At which share of O replaced by N does the maximum gap near the Fermi level of SnSiO4 (Cmmm) come to 4.073 eV, within a tolerance of 0.070 eV? To answer this, a series of PBE0@PBE calculations was run in GPAW 26.7.0. Structural relaxation had been performed earlier with r2SCAN, and the resulting crystal structures were used as they were. Calculations are available only at 0, 6.25, 12.5 and 25 %, so the answer can be given only in terms of these settings.

A first calculation at 12.5 % gives a value of 3.571 eV. The value lies below the target, but one run alone cannot show which way to go, and a second run at 6.25 % therefore follows. It gives 4.027 eV. No further calculation is required, as this result already lies within the tolerance.